The target is a volume per atom of 16.20 Å³ for WMoO5 (I4mm), with a tolerance of 0.20 Å³, and the setting to be varied is the pressure. The calculations are done with rev-vdW-DF2 in CP2K 2026.2. The calculations are possible at the settings 0, 5, 10 and 20 GPa and at no others.

The search begins at 20 GPa, where the result is 13.50 Å³.

So far the value is too low. Since pressure lowers the volume per atom, the next setting should lie on the side that corrects this, and 5 GPa was chosen. It gave 17.03 Å³.

A straight line through the last two results reaches the target at about 8.5 GPa. The nearest available setting is 10 GPa, which gives 16.24 Å³.

The value now agrees with the target of 16.20 Å³ within the tolerance, and the search is complete after three runs.